Which strain along [11-20] under uniaxial stress gives Al2O3 (R-3c) a volume per atom of 8.37 Å³ within 0.01 Å³? Runs with rigid-ion Morse in LAMMPS 22 Jul 2025 answer this. Of all settings, only -0.8, 0, +0.8 and +1.6 % can be used for runs.

Starting at 0 %, the result is 8.34 Å³. As stretching a crystal usually gives it more volume, a value that is too low points to +0.8 %. That run gives 8.37 Å³. The search is complete after two runs, as this result lies within tolerance.